Calculations with MACE-MPA-0 in MACE, one candidate at a time, are to find which of 9 crystals of space group P-4m2 has a Young's modulus of 138 GPa within 6 GPa.

The table below lists the volume per atom of every candidate, taken from earlier calculations.

\begin{tabular}{lr}
\hline
candidate & volume per atom (Å³) \\
\hline
NiPd2MoGe2 & 15.036 \\
NiPd2PtGe2 & 15.032 \\
Mn3In2Ru3C2 & 13.347 \\
V3Ga2Fe3C2 & 11.530 \\
Co3Pd3PtW & 13.739 \\
Mg3Cu8Pd & 14.146 \\
TaSi3Ge4 & 22.295 \\
Ga3CuAs2Se2 & 23.263 \\
FePd3Pt4 & 15.147 \\
\hline
\end{tabular}

Earlier results for crystals of space group P-4m2 show that those with a larger volume per atom mostly have a lower Young's modulus. The choice of candidate follows this rule.

For V3Ga2Fe3C2, the first candidate, the Young's modulus comes out as 236 GPa. Too high. Moving to a larger volume per atom, the next candidate is FePd3Pt4 (15.147 Å³), which gives 198 GPa. Since the result lies above the target, the next candidate should have a larger volume per atom. The choice is TaSi3Ge4 (22.295 Å³), giving 64 GPa. No untried candidate has a volume per atom between 15.147 Å³ and 22.295 Å³, the interval indicated by the results and by the rule guiding the search. The search therefore stops, with the 198 GPa of FePd3Pt4 as the nearest result.